The volume per atom of Ce3ZrO8 (C2/m) as a function of pressure: locating the target

We want the pressure at which the volume per atom of Ce3ZrO8 (C2/m) comes to 12.038 Å³, give or take 0.090 Å³, and we are finding it with r2SCAN in the unnamed code. The available settings are 0, 5, 10 and 20 GPa, and nothing in between can be run.

First up is the run at 0 GPa, which gives 12.778 Å³. So far the result is too high. Since pressure lowers the volume per atom, we moved to 10 GPa next, and that gave 12.224 Å³.

The value moved toward the target but fell short, so the next run is further along, at 20 GPa, giving 11.774 Å³. We have run out of settings to try. 10 GPa and 20 GPa sit next to each other and their results straddle 12.038 Å³, but neither is close enough. The better of the two is 10 GPa, giving 12.224 Å³. A linear estimate places the target near 14.1 GPa.

The runs above are summed up in the table that follows, in the order we ran them.

```
pressure (GPa)  volume per atom (Å³)
0                             12.778
10                            12.224
20                            11.774
```